# CsKFe4As4 (Cmmm): finding the strain along [100] under uniaxial stress that gives the wanted volume per atom

We calculate the volume per atom of CsKFe4As4 (Cmmm) with MACE-MPA-0 in MACE at several values of the strain along [100] under uniaxial stress, and stop when it reaches 20.844 Å³ within 0.010 Å³. We restrict the search to -2.25, -1.5, -0.75 and 0 %, since the setup allows runs at these settings only.

We begin with a run at 0 %, which gives 21.005 Å³.

The result so far is too high. Since stretching a crystal usually gives it more volume, the search moves to -1.5 %, which gives 20.869 Å³.

We keep the direction and extend the step to -2.25 %. The result is 20.803 Å³.

Between -2.25 % and -1.5 %, which sit next to each other among the available settings, the result crosses 20.844 Å³ without either run landing within the tolerance. The search reports -1.5 % as the closest, at 20.869 Å³. Linear interpolation gives about -1.78 %.